PET-OMat-S calculations in UPET, one candidate at a time, are used to find which of 12 crystals of space group P31m reaches a Young's modulus of 54.1 GPa within 6.0 GPa. The volume per atom of each candidate is known from earlier calculations, as listed below.

| candidate | volume per atom (Å³) |
|---|---|
| Zn6Se5S | 23.0 |
| AlGa2In3Sb6 | 33.3 |
| AlGa2In3P6 | 23.6 |
| MgCd3Cu2O6 | 14.4 |
| AlGa2In3As6 | 26.7 |
| Al2GaIn3As3P3 | 25.0 |
| Y3AlIn2N6 | 16.1 |
| Ga6As3P2N | 20.4 |
| AlGa2In3N6 | 13.7 |
| B6As2PN3 | 9.5 |
| Sc5AlN6 | 13.1 |
| AlGa2In3As3P3 | 25.1 |

Among crystals of space group P31m, a larger volume per atom has mostly gone with a lower Young's modulus in earlier results, and this guides the search.

1. We start with AlGa2In3As6, whose Young's modulus comes out as 74.3 GPa.
2. This is too high, so a crystal with a larger volume per atom follows: AlGa2In3Sb6 (33.3 Å³), giving 54.2 GPa.

This crystal meets the target of 54.1 GPa, ending the search after two runs.